The strain along [001] under uniaxial stress is to be found at which LaYAl2O6 (I-42m) has a band gap of 3.804 eV, within 0.010 eV. Calculations are done with PBEsol in Quantum ESPRESSO. Runs can be performed at the following settings only: -4.5, -3, -1.5 and 0 %.

The search begins at 0 %, which gives 3.619 eV. The result from the first run, made at one end of the settings, is too low. The search is thus confined to one side, and -3 % follows. The value obtained is 3.807 eV. This is close enough to the target. The search was completed in two runs. Exactly 3.804 eV would be expected at about -2.95 %, interpolating between runs.